We searched 12 crystals that contain cadmium for a minimum direct gap of 2.206 eV within 0.090 eV, running mBJ in VASP on one candidate at a time. All structures had first been relaxed with PBEsol.

The mean atomic mass was already known for each candidate and is listed below.

```
candidate         mean atomic mass (u)
AlGaCdS4 (I-4)                    48.2
Cd4Te3Se (P-43m)                 113.9
ZnBe2Cd3O6 (P1)                   43.1
Ti2CdSnO6 (R3)                    42.3
GaCdSbS4 (I-4)                    61.7
TiCd2SnO6 (R3)                    48.7
MgZn2CdO4 (Pm)                    41.4
CdH2O2 (Cm)                       29.3
Cd3Hg3SeS5 (Cm)                   98.2
CdZnS2 (P-4m2)                    60.5
Cd2SiSnO6 (R3)                    46.8
Cd2SeS (Cm)                       84.0
```

We relied on a trend seen earlier for crystals that contain cadmium, where those with a higher mean atomic mass mostly had a smaller minimum direct gap.

We started with MgZn2CdO4, which gave 2.528 eV.

Too high: the next choice was TiCd2SnO6, whose mean atomic mass was higher at 48.7 u. The result was 3.916 eV.

Contrary to the rule of thumb, TiCd2SnO6 took the result further from the target. The mean atomic mass alone did not decide the outcome, and we continued. Since the result was too high, we chose Cd3Hg3SeS5, with a higher mean atomic mass of 98.2 u. It gave 1.194 eV.

A straight line through the last two results put the target at a mean atomic mass of about 79.8 u. Of those left, Cd2SeS came nearest, at 84.0 u, and gave 2.226 eV.

It met the target of 2.206 eV, so no further crystals were examined.